# Target density within crystals that contain iridium

Target: a density of 6.2 g/cm³, within 0.4 g/cm³, among 10 crystals that contain iridium. Calculations run one candidate at a time, with r2SCAN in GPAW 26.7.0.

Known mean atomic mass of each candidate:

\begin{tabular}{lrr}
\hline
candidate & structure & mean atomic mass (u) \\
\hline
BaIr2P2 & I4/mmm & 116.74 \\
IrO2 & rutile & 74.74 \\
NiIr2 & CdI2 type & 147.71 \\
Ir4SiGe3 & Pm & 126.86 \\
Co6NiIr & P-6m2 & 75.56 \\
IrSi2 & fluorite & 82.80 \\
CuIr & P4/mmm & 127.88 \\
PtIrSi2 & Pmm2 & 110.87 \\
NiPdIrRuSi8 & P2/m & 56.92 \\
NiPd2IrSi8 & P2/m & 57.37 \\
\hline
\end{tabular}

The choice follows earlier results for crystals that contain iridium: those with a higher mean atomic mass mostly have a higher density as well.

The search begins with BaIr2P2, whose density is 9.6 g/cm³. Since the value is too high, IrSi2 is tried next for its lower mean atomic mass of 82.80 u. It gives 9.0 g/cm³. That is too high, so the next candidate should have a lower mean atomic mass: NiPd2IrSi8, with 57.37 u, which gives 6.3 g/cm³. The search ends here, with this crystal as the answer.